Using PBEsol in VASP, I search for the thickness of a film with (001) faces that gives SnO2 (Pbcn) a band gap of 0.675 eV, with a tolerance of 0.020 eV. The workflow only runs at a fixed set of settings, so I can choose among 5.3, 7.9, 10.5 and 13.1 Å and no other values.

The run at 13.1 Å comes first and gives 0.572 eV.
Because the first run, at the end of the range, gave a value that was too low, I could only move in one direction. I chose 7.9 Å and obtained 0.673 eV.
This result is close enough to the target of 0.675 eV, and I end the search after two runs.